We want a crystal among 8 crystals of space group Cm whose formation energy is −1.330 eV/atom to within 0.060 eV/atom. Each candidate is calculated separately with PBEsol in Quantum ESPRESSO. The following table gives the mean atomic mass, already known, for each candidate.

| candidate | mean atomic mass (u) |
|---|---|
| Cd4HgSe5 | 104.51 |
| CdSnPbTe3 | 136.85 |
| Ga2InP3 | 57.86 |
| BaSr3Cu4O8 | 48.90 |
| NbVWS8 | 53.11 |
| Al2GaInN4 | 36.82 |
| AlGa2As3N6 | 39.60 |
| NbV2RuO8 | 35.32 |

Earlier results for crystals of space group Cm show that those with a higher mean atomic mass mostly have a higher formation energy. This guides the choice. Ga2InP3 is calculated first and gives −0.321 eV/atom. This is too high, so the next candidate has a lower mean atomic mass: Al2GaInN4, at 36.82 u. It gives −0.839 eV/atom. The last result is above the target, so NbV2RuO8 follows, whose mean atomic mass of 35.32 u is lower. It yields −2.139 eV/atom. No untried candidate has a mean atomic mass between 35.32 u and 36.82 u, which is where the results and the search rule place the wanted crystal. The search therefore stops here. Of all results, the one for Al2GaInN4 came closest, with −0.839 eV/atom.